The aim of this search is to identify, among 12 crystals that contain magnesium, one whose minimum direct gap equals 5.9 eV to within 0.2 eV. Each candidate was calculated individually with VASP at the mBJ level. The atomic positions and cell parameters used were those obtained from a previous PBE relaxation. The following table gives the known mean atomic mass for every candidate.

```
candidate    structure  mean atomic mass (u)
Mg2ZnCdO4       P4/mmm                    36
MgCd3Te4          P3m1                   109
LiMg6InO8       P4/mmm                    25
MgCd3Se4          P3m1                    85
MgCdSn2O6           R3                    47
MgZn2CdS4           Pm                    49
LiMg6AlO8       P4/mmm                    19
MgO           P6_3/mmc                    20
Mg3Zn4CdO8          Pm                    36
Mg4Zn3O7           R3m                    29
Mg2Zn3Te4Se        R3m                    83
MgZnAl4O8        F-43m                    23
```

Among crystals that contain magnesium, a higher mean atomic mass has in earlier results mostly gone with a smaller minimum direct gap. The selection of candidates was guided accordingly.

The calculation for Mg4Zn3O7, the first candidate, gives 4.0 eV.

This is too low, so a crystal with a lower mean atomic mass was chosen next: LiMg6AlO8, with a mean atomic mass of 19 u. It gives 5.8 eV.

This crystal is therefore the one sought, and the search ends here.